The exercise asked which of 15 films with (11-20) faces had an electron affinity of 4.228 eV, within 0.060 eV. The electron affinity was calculated with PBE in VASP, one candidate at a time. Each candidate's band gap had been calculated earlier. The values were as follows.

```
candidate          crystal structure                    film  band gap (eV)
SiGe5(11-20)                    P3m1         6.1 Å, H-capped           1.26
SnPb4Se3S2(11-20)               R-3m                   8.6 Å           1.00
GaBSb2(11-20)                    R3m                   8.1 Å           0.30
MgTe(11-20)                 wurtzite                  11.5 Å           2.60
AlGaPN(11-20)                    R3m                   5.3 Å           0.66
Zn5TeSe2S2(11-20)                R3m                   6.1 Å           2.06
Ga2AsP(11-20)                      –  8 Å, As at the surface           1.59
BaAg2S2(11-20)                 P-3m1                   4.4 Å           1.27
GaAlP2(11-20)                   P3m1                   3.9 Å           2.10
SiSnC2(11-20)                   P3m1                   5.0 Å           0.00
CdHgTeS(11-20)                   R3m                   8.9 Å           0.98
Al2AsP(11-20)                   P3m1                   4.0 Å           2.10
AlH3(11-20)                     R-3c                   6.7 Å           2.28
Sc3InN4(11-20)                  R-3m                   6.5 Å           0.98
Al4SbAsP2(11-20)                 R3m                   8.1 Å           0.93
```

The choice was guided by earlier results for films with (11-20) faces: among them, a larger band gap mostly came with a smaller electron affinity.

1. The first candidate was GaBSb2(11-20), whose electron affinity came out as 4.311 eV.
2. Since the last result was too high, a candidate with a larger band gap was taken. For AlGaPN(11-20) (0.66 eV), 4.609 eV was obtained.
3. Contrary to the rule of thumb, the value for AlGaPN(11-20) lay further from the target, which showed that band gap alone did not decide the outcome. We continued. Being too high, the result led to the choice of SiGe5(11-20), a crystal with a larger band gap of 1.26 eV, which yielded 3.414 eV.
4. According to a straight line through the two latest points, the target corresponded to a band gap near 0.85 eV. We chose Al4SbAsP2(11-20), whose band gap of 0.93 eV came closest, and obtained 4.237 eV.

This crystal met the target within the tolerance, and the search ended after four runs.